Locating a required maximum atomic spin moment among crystals that contain chromium

The question is which of 9 crystals that contain chromium has a maximum atomic spin moment of 2.23 μB, within 0.03 μB. The maximum atomic spin moment is calculated for one candidate at a time with optB86b-vdW in VASP. The table below lists the volume per atom of each candidate, as obtained in earlier calculations.

| candidate | volume per atom (Å³) |
|---|---|
| TaCrN2 (P4/mmm) | 9.865 |
| TaCrC2 (P4/mmm) | 10.210 |
| ZnCrFeNi (P4mm) | 12.395 |
| Cr2TlCo (Heusler) | 15.031 |
| Cr2GaCo (Heusler) | 12.353 |
| CrN (rock salt) | 8.698 |
| Cr2FeS4 (spinel) | 17.200 |
| CrFeNiCu (P4mm) | 11.141 |
| TiCrN2 (P4/mmm) | 9.133 |

Earlier results show a trend for crystals that contain chromium: those with a larger volume per atom mostly have a larger maximum atomic spin moment. Candidates are chosen with this in mind. Beginning with TaCrN2, the calculation yields a maximum atomic spin moment of 2.40 μB. Since the value exceeds the target, the next candidate should have a smaller volume per atom. The calculation for CrN, whose volume per atom is 8.698 Å³, gives 2.21 μB. The result matches the target of 2.23 μB within the tolerance, so this crystal is the one sought, found after two runs.